## A search over biaxial strain in the (0001) plane for a given volume per atom in Sc2InN3 (P-3m1)

We want to find the biaxial strain in the (0001) plane at which Sc2InN3 (P-3m1) has a volume per atom of 11.25 Å³, within 0.04 Å³. The runs are done with PET-MAD-S 1.6, using UPET. We should keep in mind that runs can only be made at the following settings: -2.4, -1.2, 0, +1.2 and +2.4 %.

Starting at 0 %, we find 11.69 Å³.

The value so far is too high. Since stretching a crystal usually gives it more volume, the next setting should lie on the side this indicates, and so we take −2.4 %, which gives 11.27 Å³.

The result is close enough to the target of 11.25 Å³, and no further runs are needed.